**Selecting from crystals that contain tellurium by effective electron mass**

Among 12 crystals that contain tellurium, the aim is an effective electron mass of 1.03 mₑ within 0.02 mₑ. Candidates are calculated one after another with GLLB-SC in GPAW 26.7.0. All calculations use structures relaxed beforehand with r2SCAN. For each candidate, earlier calculations provide the band gap:

```
candidate,structure,band gap (eV)
Mg3CdTeS3,P3m1,2.2
PbTe,P6_3/mmc,2.0
GaAgTe2,I-42d,0.8
Sc2TeS2,Immm,1.8
Mg3ZnCd4Te5Se3,Pm,1.9
Mg4TeSe3,P-43m,4.3
CdTe,wurtzite,1.4
YAgTeS,Pmm2,1.0
Zn4Cd4Te5Se3,Pm,1.2
CaTe2,Pa-3,3.1
Zn2BeHg3Te6,Cm,0.5
Cd4TeSeS2,Pm,1.1
```

In earlier results for crystals that contain tellurium, those with a larger band gap were mostly the ones with a larger effective electron mass. This is used to pick the next candidate.

The search begins with GaAgTe2, which gives 0.06 mₑ. With the value below the target, CaTe2 is tried next for its larger band gap of 3.1 eV. The result is 1.03 mₑ. Since the result falls within the tolerance of the target, this crystal is the answer and the search ends.